## The minimum direct gap of films with (100) faces that contain phosphorus: a screening for a specified value

Calculations with PBE in Quantum ESPRESSO are used to find which of 8 films with (100) faces that contain phosphorus has a minimum direct gap of 1.0 eV to within 0.1 eV, treating one candidate at a time. The mean nearest-neighbour distance of each candidate is known from earlier calculations and is listed below.

```
candidate         crystal structure                    film  mean nearest-neighbour distance (Å)
AlGa4P5(100)                  I-4m2                   5.8 Å                               2.3597
Sr2ZnCdP2F2(100)                  –  8 Å, Cd at the surface                               2.4301
Al3Ga2As3P2(100)               Imm2                   6.0 Å                               2.4003
Al2Ga3P5(100)                 I-4m2                   5.8 Å                               2.3605
Al5As2P3(100)                  Imm2                   7.9 Å                               2.3719
Ga5As2P3(100)                 I-4m2                   4.0 Å                               2.3372
AlPO4(100)                      I-4                  10.2 Å                               1.5857
AlGa2As2P(100)                 Imm2                   4.0 Å                               2.3611
```

Among films with (100) faces that contain phosphorus, earlier results indicate that a larger mean nearest-neighbour distance mostly goes with a smaller minimum direct gap. The search uses this as a guide.

The first calculation concerns Sr2ZnCdP2F2(100). Its minimum direct gap comes out at 0.5 eV. This is below the target, so a crystal with a smaller mean nearest-neighbour distance is taken next. The choice is Ga5As2P3(100), whose mean nearest-neighbour distance is 2.3372 Å, and it gives 1.7 eV. The straight line defined by the two most recent results reaches the target at a mean nearest-neighbour distance near 2.3914 Å. Accordingly, Al3Ga2As3P2(100) is calculated next, its mean nearest-neighbour distance of 2.4003 Å being the closest among those left. The result is 0.7 eV. From the last two results, a straight line gives a mean nearest-neighbour distance of about 2.3814 Å as the estimate for the target. The candidate closest to it among those remaining is Al5As2P3(100) (2.3719 Å), for which the calculation gives 1.4 eV. After four runs, the search ends without a crystal at the target of 1.0 eV. The results obtained and the search rule place the expected mean nearest-neighbour distance between 2.3719 Å and 2.4003 Å, but no candidate that remains untested lies in that range. The nearest value was recorded for Al3Ga2As3P2(100), at 0.7 eV.